We search for the biaxial strain in the (0001) plane that brings the density of Fe5Si3 (P6_3/mcm) to 6.724 g/cm³. The tolerance is 0.020 g/cm³. All runs use PBE in Quantum ESPRESSO. Runs are possible only at -2, -1, 0, +1 and +2 %.

At −2 %, the first run yields 6.823 g/cm³. The value so far is too high. We know that stretching a crystal usually lowers its density. This points to 0 % as the next setting. It gives 6.628 g/cm³. A linear estimate from the last two runs points to about −1.0 %. We run at −1 %, the closest setting available. The result is 6.725 g/cm³. This is within the tolerance of the target, 6.724 g/cm³. The search ends here, after three runs.

The table below lists all runs in the order they were made.

```
strain (%)	density (g/cm³)
-2	6.823
0	6.628
-1	6.725
```